Exercise: at which strain along [110] under uniaxial stress does the uniaxial stress of Li2SnPb (P4/mmm) reach 1.458 GPa, within 0.100 GPa? We answer this with calculations using PBE in GPAW. The allowed settings are -3, -1.5, +1.5 and +3 %. We cannot run a calculation at any other setting.

First, a run at −1.5 %. This gives −0.666 GPa. We have a value that is too low. It is known that more stretching needs more tensile stress. This points to +3 % as the next setting. That run gives 1.468 GPa.

At +3 % we get 1.468 GPa. This is close enough to 1.458 GPa. In total we made two runs. Between the runs, interpolation puts the exact value of 1.458 GPa at about +2.98 %.